Which strain along [001] under uniaxial stress gives LiMgAs (half-Heusler) a mean nearest-neighbour distance of 2.650 Å, to within 0.001 Å? This is determined by calculations with PBE+D2 in Quantum ESPRESSO 7.5. Calculations are limited to -0.75, 0, +0.75 and +1.5 %.

At +0.75 %, the result is 2.657 Å. Stretching a crystal usually moves its atoms apart. With the value too high, -0.75 % is the next setting, and it yields 2.650 Å. This is within the tolerance, and the search ends after two runs.